We look for the biaxial strain in the (10-10) plane that gives SrGaSiH (P3m1) a maximum zone-centre phonon frequency without LO shift of 1202.7 cm⁻¹, within 3.0 cm⁻¹, using r2SCAN calculations in VASP 6.6.1. The available runs cover -2.4, -1.2, 0, +1.2 and +2.4 % and nothing in between.

At 0 %, the first calculation yields 1173.0 cm⁻¹. The result lies below the target, and one run cannot tell whether to raise or lower the setting. A second run at +1.2 % probes this and gives 1151.5 cm⁻¹.

The last two results, joined by a straight line, suggest about −1.7 %. At −1.2 %, the nearest setting on offer, the value is 1188.8 cm⁻¹. A linear estimate from the last two results points to about −2.1 %. We run the nearest available setting, −2.4 %, and get 1201.4 cm⁻¹. This lies close enough to the target to end the search.